Calculations with MACE-MPA-0 in MACE are made one candidate at a time, to find which of 9 crystals of space group Pm has a bulk modulus of 43.08 GPa, within 4.00 GPa. Earlier calculations already give the volume per atom of each candidate, as the table shows.

```
candidate,volume per atom (Å³)
CoAg2Sn,17.428
ZrTi2NbSi4,15.747
Mg4TeSe2S,27.887
CoNi6PtSi4,11.414
CaHfTiPbO6,13.447
Si5Ge2Sn,22.725
Fe3Ni3AsP2,11.437
NiPtRu2Si3Ge,14.116
Pt5RuSiGe2,15.238
```

A useful pattern holds for crystals of space group Pm in earlier results: a larger volume per atom mostly comes with a lower bulk modulus.

1. To begin, Pt5RuSiGe2 is calculated. Its bulk modulus is 172.88 GPa.
2. Since the value is above the target, Mg4TeSe2S follows, its volume per atom of 27.887 Å³ being larger. It returns 44.02 GPa.

Done: Mg4TeSe2S gives 44.02 GPa, which meets the target after two runs.